Finding a crystal with a set ionisation energy among films that contain gallium

This search covers 11 films that contain gallium. The target is an ionisation energy of 4.970 eV, with a tolerance of 0.100 eV, and I calculate the candidates singly with PBEsol in the unnamed plane-wave code. I start from earlier calculations, which give the band gap for every candidate:

<table>
<tr><th>candidate</th><th>crystal structure</th><th>film</th><th>band gap (eV)</th></tr>
<tr><td>GaAs(11-20)</td><td>wurtzite</td><td>12.0 Å</td><td>1.09</td></tr>
<tr><td>Ga2InAs3(100)</td><td>Imm2</td><td>6.1 Å</td><td>0.26</td></tr>
<tr><td>AlGa2In2As5(11-20)</td><td>R3m</td><td>4.1 Å</td><td>1.58</td></tr>
<tr><td>GaPO4(110)</td><td>C222_1</td><td>5.0 Å</td><td>4.46</td></tr>
<tr><td>MgGaInO4(11-20)</td><td>R3m</td><td>8.4 Å</td><td>1.82</td></tr>
<tr><td>GaAlP2(11-20)</td><td>R3m</td><td>11.6 Å</td><td>1.07</td></tr>
<tr><td>Al3GaO6(11-20)</td><td>R-3</td><td>7.3 Å</td><td>3.22</td></tr>
<tr><td>Ga4InAs5(11-20)</td><td>R3m</td><td>4.1 Å</td><td>1.51</td></tr>
<tr><td>GaIn3P4(010)</td><td>Cm</td><td>10.2 Å</td><td>0.97</td></tr>
<tr><td>GaIn4P5(11-20)</td><td>R3m</td><td>6.1 Å</td><td>0.53</td></tr>
<tr><td>Al2Ga2GeO8(001)</td><td>C2/m</td><td>7.6 Å</td><td>1.33</td></tr>
</table>

For films that contain gallium, the ionisation energy is mostly higher where the band gap is larger, according to earlier results. This guided my choice.

The first candidate is MgGaInO4(11-20), with an ionisation energy of 6.028 eV. Above target, so the next candidate is GaIn4P5(11-20), with a smaller band gap of 0.53 eV. It gives 5.263 eV. The value is above the target. I therefore chose Ga2InAs3(100), with its smaller band gap of 0.26 eV, and got 4.975 eV. This is the crystal I was looking for, so the search ends after three runs.